Here the aim was a minimum direct gap of 1.75 eV, within 0.05 eV, among 9 crystals of space group Cm. Each candidate was calculated in turn at the r2SCAN+rVV10 level in VASP. For the geometries, we relied on an earlier relaxation with r2SCAN+D3(BJ).

For every candidate, the mean atomic mass is available beforehand, as listed below.

| candidate | mean atomic mass (u) |
|---|---|
| Sc2Te2S | 75.43 |
| Ga3InSe4 | 79.98 |
| WSeS | 98.29 |
| In4Se3S | 91.03 |
| W2Mo2Se3S5 | 79.73 |
| Al4Se3S | 47.11 |
| Bi3SbTe6 | 151.43 |
| Ga2In4TeSe5 | 93.43 |
| Ga4Se3S | 68.48 |

Earlier results for crystals of space group Cm show that those with a higher mean atomic mass mostly have a smaller minimum direct gap, and this trend guided the choice of candidates. For Sc2Te2S, the first candidate, the calculated minimum direct gap is 0.32 eV. Next, Al4Se3S was chosen for its lower mean atomic mass of 47.11 u, since the previous value was too low. It yields 1.81 eV. Next, Ga4Se3S was chosen for its higher mean atomic mass of 68.48 u, since the previous value was too high. It yields 1.56 eV. With the results in hand and the search rule applied, the wanted crystal is expected to have a mean atomic mass between 47.11 u and 68.48 u. Among the candidates not yet tried, none lies in that range, and the search therefore ends here. The closest value was found for Al4Se3S, namely 1.81 eV.